Which biaxial strain in the (001) plane brings the volume per atom of LaPb3 (Cu3Au type) to 29.401 Å³, within 0.040 Å³, can be answered with PBEsol calculations in GPAW 26.7.0, and that is what was done here. The choice is restricted to -2, -1, 0, +1 and +2 %, since those are the only settings at which runs can be made.

The search begins at 0 %, which gives 28.952 Å³. The value so far is too low, and since stretching a crystal usually gives it more volume, the next setting to try is +1 %, which gives 29.168 Å³. Following a linear estimate based on the last two runs, the target lies near +2.1 %. The nearest available choice, +2 %, gives 29.389 Å³. That meets the target within the tolerance, so we can stop here.

Here is the full list of runs, in the same order as I went through them above.

| strain (%) | volume per atom (Å³) |
|---|---|
| 0 | 28.952 |
| 1 | 29.168 |
| 2 | 29.389 |